Question: at which pressure does the minimum optical phonon frequency of Si3Sn (P3m1) reach 69.27 cm⁻¹, within 0.60 cm⁻¹? We answer this with PET-OMat-S calculations in UPET. Runs can be done at 0, 1, 2 and 3 GPa and nowhere else. Any answer has to come from one of these settings.

The first run, at 0 GPa, gives 73.94 cm⁻¹. The opening run used one end of the settings. Its value is above what we want. Only the settings on one side can help now. With 1 GPa, the result is 69.62 cm⁻¹. The result falls within the tolerance. The search is done, with two runs in total.